Among 12 films with (11-20) faces, I searched for one whose ionisation energy equals 5.128 eV to within 0.060 eV, using PBE calculations in Quantum ESPRESSO, one candidate at a time. Each candidate's band gap was already available from earlier calculations. I list them here.

```json
[
  {"candidate": "HgCdTe2(11-20)", "crystal structure": "P3m1", "film": "4.7 Å", "band gap (eV)": 1.8},
  {"candidate": "ZnHgBiBr(11-20)", "crystal structure": "P3m1", "film": "4.7 Å", "band gap (eV)": 1.3},
  {"candidate": "Cd2SeS(11-20)", "crystal structure": "–", "film": "8 Å, Se at the surface", "band gap (eV)": 1.8},
  {"candidate": "PbSbAsO6(11-20)", "crystal structure": "P312", "film": "7.8 Å", "band gap (eV)": 2.5},
  {"candidate": "AlBN2(11-20)", "crystal structure": "R3m", "film": "5.7 Å", "band gap (eV)": 2.4},
  {"candidate": "AlSb(11-20)", "crystal structure": "wurtzite", "film": "4.4 Å", "band gap (eV)": 1.5},
  {"candidate": "MnCdSe2(11-20)", "crystal structure": "R3m", "film": "8.6 Å", "band gap (eV)": 0.5},
  {"candidate": "NaCuCl2(11-20)", "crystal structure": "P3m1", "film": "8.1 Å", "band gap (eV)": 2.1},
  {"candidate": "AlH3(11-20)", "crystal structure": "R-3c", "film": "6.7 Å", "band gap (eV)": 2.2},
  {"candidate": "Mg2ZnCdO4(11-20)", "crystal structure": "R3m", "film": "4.7 Å", "band gap (eV)": 1.2},
  {"candidate": "GaInSbP(11-20)", "crystal structure": "R3m", "film": "4.3 Å", "band gap (eV)": 1.5},
  {"candidate": "GaP(11-20)", "crystal structure": "R-3m", "film": "7.8 Å", "band gap (eV)": 1.0}
]
```

I picked the next candidate using a trend seen in earlier results for films with (11-20) faces, where those with a larger band gap mostly also have a higher ionisation energy. For the first candidate, AlBN2(11-20), the calculation gives 5.225 eV. Because this is too high, I picked AlH3(11-20) next, with a smaller band gap (2.2 eV). The calculation yields 6.483 eV. This does not follow the rule of thumb: AlH3(11-20) lies further from the target. The band gap alone therefore does not decide the result, and I continued. Since the result exceeds the target, the next candidate has a smaller band gap. I took GaP(11-20) (1.0 eV) and obtained 5.137 eV. The search therefore ends here, with this crystal as the one sought.